# Thickness of a film with (001) faces as a means of setting the electron affinity of MgSiO3 (C2/m)

The aim is to find the thickness of a film with (001) faces at which MgSiO3 (C2/m) has an electron affinity of 3.549 eV, to within 0.010 eV. Calculations were carried out with LDA in SIESTA. Structural relaxation was carried out beforehand with PBEsol, and the resulting structures were used without further change. The available settings are limited to 5.5, 11, 16.5 and 22.1 Å.

A first calculation at 16.5 Å gives a value of 3.577 eV. A second run at 11 Å is needed to find the direction, since the value so far is too high. It returns 3.713 eV.

The previous step increased the distance from the target. A run on the other side, at 22.1 Å, gives 3.552 eV. This agrees with the target of 3.549 eV within the tolerance, and the search ends after three runs.